# Screening crystals that contain zinc for a desired Debye temperature

Which of 11 crystals that contain zinc has a Debye temperature of 531.67 K, within 10.00 K? The Debye temperature is calculated with PET-OMat-S in UPET, one candidate at a time. Earlier calculations give the mean nearest-neighbour distance of each candidate, listed below.

```
candidate      structure  mean nearest-neighbour distance (Å)
YZn4Al8           I4/mmm                                2.692
MnZn2CdO4           P3m1                                2.038
ZnNi2Pb          Heusler                                2.682
Ba4Zn2Bi2AsP          Cm                                2.945
Mg4ZnTe3S2           R3m                                2.591
Zn4CdSe3S2         I-4m2                                2.444
Zn3CdHgTe5            Cm                                2.717
Zn5Hg2Te6S           R3m                                2.652
MgZnO2            P4/nmm                                2.130
ZnCuS2             P-4m2                                2.293
Zn2CdHg3Te3S3         Cm                                2.529
```

Among crystals that contain zinc, a larger mean nearest-neighbour distance has in earlier results mostly gone with a lower Debye temperature. The search makes use of this.

1. The search begins with YZn4Al8. Its Debye temperature is calculated as 244.21 K.
2. This is too low, so a crystal with a smaller mean nearest-neighbour distance is taken next: MgZnO2, whose mean nearest-neighbour distance is 2.130 Å. It gives 625.23 K.
3. The last two results, joined by a straight line, point to a mean nearest-neighbour distance near 2.268 Å. The closest remaining candidate, ZnCuS2 (2.293 Å), gives 274.72 K.

The search ends here without a match. On the results so far and the rule guiding the search, the sought crystal should have a mean nearest-neighbour distance between 2.130 Å and 2.293 Å, but none of the untried candidates falls in that range. The nearest result was that of MgZnO2, at 625.23 K.